# Search for the biaxial strain in the (11-20) plane that gives MgSnN2 (R3m) a target density

The question is at which biaxial strain in the (11-20) plane the density of MgSnN2 (R3m) reaches 4.89 g/cm³, within 0.01 g/cm³. Calculations with PET-MAD-S 1.6 in UPET answer it. Only the settings 0, +1, +2 and +3 % are available for runs.

A first run at 0 % gives 5.03 g/cm³. Status: the value is too high. Known relation: stretching a crystal usually lowers its density. Next setting: +1 %. Result: 4.96 g/cm³.

Drawing a straight line through the last two runs puts the target at about +2.0 %. The run is made at +2 %, as close as possible. It gives 4.89 g/cm³. This value is within the tolerance around the target of 4.89 g/cm³. The search is complete after three runs.

The table below lists all runs described above, in the order in which they were made.

| strain (%) | density (g/cm³) |
|---|---|
| 0 | 5.03 |
| 1 | 4.96 |
| 2 | 4.89 |